# Finding the share of Y replaced by Lu that gives YBiO3 (P3m1) a chosen band gap

This section describes a search: at which share of Y replaced by Lu does the band gap of YBiO3 (P3m1) come to 1.97 eV, within 0.02 eV? The calculations were done with PBE, using VASP 6.6.1. We can run the calculation at 0, 33.3, 66.7 and 100 %, and at no other setting.

At 33.3 %, the first calculation gives 2.25 eV. Too high so far. We need a second point to see the trend, and a run at 66.7 % gives 2.11 eV. We need to go further in the same direction, and 100 % gives 1.98 eV. Since this is within the tolerance, we stop here.